We look for the biaxial strain in the (100) plane that brings the strain normal to the plane of WMo2 (Fmmm) to 0.673 % within 0.100 %, calculating with PBE in VASP. Calculations are available only at the following settings: -2, -1, +1 and +2 %.

Starting at +1 %, the result is -0.688 %. The present result is too low, and a crystal that is stretched in a plane usually gets thinner across it. This points to -1 % as the next setting. There the value comes out at 0.741 %.

With 0.741 %, the run at -1 % meets the target. The answer is therefore -1 %, found after two runs. Interpolation between the calculated points suggests that 0.673 % is met exactly at about -0.90 %.